Here I looked for the strain along [001] under uniaxial stress that gives NbReW2S8 (Pmm2) a volume per atom of 18.189 Å³, allowing a deviation of 0.010 Å³. All runs used rev-vdW-DF2 in VASP 6.6.1. One thing to be aware of is that the setting cannot be varied freely. Runs are possible at -0.8, 0, +0.8 and +1.6 % and at no other values.

At 0 %, the starting point, the result is 18.093 Å³. The current result is too low, and stretching a crystal usually gives it more volume. Putting those two together, the next setting to try was +1.6 %. It gave 18.273 Å³.

A linear estimate from the last two runs suggests +0.85 %. I ran the nearest available setting, +0.8 %, and got 18.183 Å³. That is close enough to 18.189 Å³, so no further runs were needed.